## Screening crystals that contain gallium for a target elastic constant C12

This search looks for an elastic constant C12 of 30.67 GPa, within 5.00 GPa, among 8 crystals that contain gallium. Each candidate is calculated in turn, using r2SCAN+rVV10 in the unnamed code.

The following table gives the known volume per atom of the candidates. All values are from earlier calculations.

```
candidate         volume per atom (Å³)
AlGa5N6 (P3m1)                    11.1
Ga2TeSe (P6_3mc)                  27.5
GaInSe2 (P6_3mc)                  27.0
Ga2SeS (P-3m1)                    23.1
GaBO3 (R-3c)                       8.5
AlGaPN (P3m1)                     15.4
Ga2CoS4 (P-3m1)                   19.0
GaAlP2 (P-4m2)                    20.3
```

Earlier results for crystals that contain gallium show that those with a larger volume per atom mostly have a lower elastic constant C12. This guides the choice.

First we calculate Ga2CoS4. The elastic constant C12 is 55.59 GPa.

Too high. We pick a candidate with a larger volume per atom, GaAlP2 (20.3 Å³). The result is 33.60 GPa.

This is the one that was looked for. The search stops after two runs.